Out of 11 crystals that contain tantalum, we want the one with a maximum zone-centre phonon frequency without LO shift of 616.94 cm⁻¹ within 20.00 cm⁻¹. The maximum zone-centre phonon frequency without LO shift comes from PET-MAD-S 1.6 calculations in UPET, done candidate by candidate.

The following table collects the mean nearest-neighbour distance of the candidates from earlier calculations.

\begin{tabular}{lr}
\hline
candidate & mean nearest-neighbour distance (Å) \\
\hline
TaNb2AlW4 (P4/mmm) & 2.775 \\
ZrTaN2 (P-6) & 2.161 \\
TaAlC2 (R-3m) & 2.177 \\
HfTi2TaN4 (I-4m2) & 2.151 \\
Hf2TiTaN2 (Amm2) & 2.126 \\
Ta2MoCN2 (Amm2) & 2.059 \\
TaNbGa6 (C2/m) & 2.672 \\
ZrTaN2 (C2/m) & 2.222 \\
TiTaNb5Ru7 (Amm2) & 2.660 \\
TiTaAl6 (P-6m2) & 2.720 \\
TaVSe5 (I4mm) & 2.366 \\
\hline
\end{tabular}

Among crystals that contain tantalum, a larger mean nearest-neighbour distance mostly goes with a lower maximum zone-centre phonon frequency without LO shift, according to earlier results. This tells us where to look first.

The first candidate is Ta2MoCN2. Its maximum zone-centre phonon frequency without LO shift comes out as 731.70 cm⁻¹. That is too high, so next we take a crystal with a larger mean nearest-neighbour distance: ZrTaN2 (C2/m), whose mean nearest-neighbour distance is 2.222 Å. It gives 672.78 cm⁻¹. A straight line through the last two results puts the target at a mean nearest-neighbour distance of about 2.376 Å. Of the candidates left, TaVSe5 comes nearest (2.366 Å), and it gives 284.28 cm⁻¹. No crystal was found in this search. The rule we followed, read together with the values calculated so far, puts the mean nearest-neighbour distance of the wanted crystal between 2.222 Å and 2.366 Å. We have no untried candidate in that interval, so the search stops. Of everything computed, ZrTaN2 (C2/m) came nearest, with 672.78 cm⁻¹.